The aim was to find the biaxial strain in the (001) plane at which Ba2TiSnO6 (P4/mmm) has a mean nearest-neighbour distance of 2.1657 Å, to within 0.0010 Å, using PET-MAD-S 1.6 calculations in UPET 0.3.1. Calculations are available only at -3, -2, -1 and 0 %, so the answer is limited to these settings.

Starting at 0 %, we obtain 2.1690 Å. So far the result is too high. Because stretching a crystal usually moves its atoms apart, the search continued with -1 % and obtained 2.1616 Å. Since the target of 2.1657 Å lies between the results for -1 % and 0 %, which are neighbours among the available settings, and neither is within the tolerance, the search finds no suitable setting. The best is 0 % with 2.1690 Å. A straight line through both results meets the target near -0.4 %.